The task is to find, among 16 films that contain calcium, a crystal whose ionisation energy lies within 0.080 eV of 4.340 eV. Candidates are calculated one after the other with PBEsol in VASP 6.6.1.

For each candidate, the band gap is already known from earlier calculations and is given below.

| candidate | crystal structure | film | band gap (eV) |
|---|---|---|---|
| CaHF(110) | half-Heusler | 11.5 Å | 3.96 |
| CaMgO4(001) | P2_1/c | 5.2 Å | 3.13 |
| CaCd2Sb2(0001) | – | 8 Å, Cd at the surface | 0.67 |
| SrCaPdO3(001) | – | 13 Å, Ca at the surface | 0.43 |
| CaMg2Sb2(0001) | P-3m1 | 14.9 Å | 1.11 |
| CaLaAlO4(100) | I4mm | 7.4 Å | 3.16 |
| CaAlCuSb2(11-20) | P3m1 | 4.4 Å | 1.22 |
| Ca4SiGe(101) | P4/mmm | 16.4 Å | 0.56 |
| CaF2(111) | fluorite | 9.4 Å | 6.78 |
| Ba6Sr5Ca4S15(100) | – | 11 Å, Ca at the surface | 1.54 |
| SrCa4S5(11-20) | R-3m | 4.0 Å | 2.88 |
| CaScTlN2(11-20) | R3m | 6.8 Å | 1.38 |
| CaS(001) | rock salt | 11.3 Å | 2.30 |
| Ca3MnO4(010) | C2/m | 8.3 Å | 0.20 |
| CaPbTeSe(11-20) | – | 9 Å, Se at the surface | 1.46 |
| CaAgAs(11-20) | P6_3/mmc | 8.8 Å | 0.23 |

Among films that contain calcium, a larger band gap has mostly gone with a higher ionisation energy in earlier results, and the search uses this as a guide. The first result is that of CaCd2Sb2(0001): 4.160 eV. This is below the target, and CaMg2Sb2(0001) is chosen next for its larger band gap of 1.11 eV. It yields 3.912 eV. With CaMg2Sb2(0001), the result moved in the wrong direction, so the band gap does not fully determine the outcome. The search continues from here. With the value too low, a candidate with a larger band gap follows. Ba6Sr5Ca4S15(100), whose band gap is 1.54 eV, gives 4.291 eV. This matches the target of 4.340 eV, so the search stops with this crystal.